### A search over strain along [0001] under uniaxial stress for a target minimum direct gap of LuSc2AlO6 (P-6m2)

Using PBEsol in CP2K 2026.2, we look for the strain along [0001] under uniaxial stress at which the minimum direct gap of LuSc2AlO6 (P-6m2) comes to 3.349 eV, with a tolerance of 0.009 eV. Our runs are limited to the settings -3, -1.5, 0, +1.5 and +3 %.

The search starts at 0 %, where the result is 3.483 eV. The value lies above the target. Since a single run does not tell us the direction, we try -3 % next and obtain 3.544 eV.

We reverse the direction and run at +1.5 %, on the other side, which gives 3.427 eV. Drawing a straight line through the last two results, we place the target at about +4.5 %. At +3 %, the nearest setting we can use, the result is 3.355 eV. This lies within the tolerance of the target, so the search ends after four runs.